Which strain along [001] under uniaxial stress gives NbAlO4 (Cmmm) a volume per atom of 10.127 Å³, within 0.005 Å³? This is determined with LDA in ABINIT. The settings open to calculation are 0, +1, +2 and +3 %, and no others.

First run at 0 %: 10.021 Å³.
The current value is too low. It is known that stretching a crystal usually gives it more volume. The next setting is therefore +1 %, giving 10.057 Å³.
A straight line through the last two runs reaches the target at about +2.9 %. The nearest available setting, +3 %, gives 10.127 Å³.
This is within the tolerance. The search is complete after three runs.

For reference, the complete sequence of runs is tabulated below.

```
strain (%)  volume per atom (Å³)
0                         10.021
1                         10.057
3                         10.127
```